The target is a lattice parameter a of 4.1038 Å ± 0.0030 Å for Al2Ni5Pt (R-3m). The pressure is varied and each setting is evaluated with EAM in LAMMPS. Calculations are available only at the following settings: 0, 2, 4 and 6 GPa.

The first setting, 4 GPa, yields 4.0856 Å.

It is known that pressure usually shortens the lattice parameters. As the value so far is too low, the search moves to 2 GPa, which gives 4.1029 Å. This lies within the tolerance, and the search ends.